**CdS (zinc blende): setting the entropy at 298 K by share of S replaced by Se**

Our goal here: an entropy at 298 K of 37.82 J/(K·mol of atoms) for CdS (zinc blende), within 0.30 J/(K·mol of atoms), by choosing the right share of S replaced by Se. All runs are done with PBEsol in VASP. Runs can only be done at the following settings: 0, 25, 50, 75 and 100 %.

Our starting point is 0 %, with a result of 36.25 J/(K·mol of atoms). The first run used the setting at one end of the range, and its result was too low. That leaves only the settings on one side, so the next run uses 25 %, which gives 37.96 J/(K·mol of atoms). This is within the tolerance of the target, so the search stops here. Between the runs, an interpolation puts exactly 37.82 J/(K·mol of atoms) at roughly 23.0 %.